We want to find the biaxial strain in the (0001) plane at which BAs (wurtzite) has an in-plane stress of 5.0 GPa, within 1.0 GPa. The runs are done with r2SCAN in GPAW 26.7.0. Keep in mind that calculations are available only at -2.4, -1.2, +1.2 and +2.4 %, so the answer has to be one of these settings.

Starting at +2.4 %, we find 8.6 GPa. So far the result is too high. Recall that more stretching needs more tensile stress. Following that, we try -1.2 % next and obtain -5.1 GPa. A linear estimate from the last two points puts the target near +1.5 %. We take the closest setting, +1.2 %, and obtain 4.5 GPa. That is close enough to the target of 5.0 GPa, and the search ends after three runs.